This search asks at which pressure CdO (CsCl type) reaches a Fermi velocity of 1.61 ×10⁵ m/s, within 0.01 ×10⁵ m/s. Quantum ESPRESSO with vdW-DF-cx supplies the values. The available runs use 0, 3, 6 and 12 GPa, and nothing lies in between.

A first run at 0 GPa returns 1.58 ×10⁵ m/s. The search starts at the end of the available range, but the value there is too low. As a result, every remaining candidate lies on one side, and 6 GPa comes next. It yields 1.65 ×10⁵ m/s. A linear estimate from the last two runs puts the target near 2.6 GPa. We run the nearest available setting, 3 GPa, and obtain 1.61 ×10⁵ m/s. The result falls within the tolerance, which completes the search.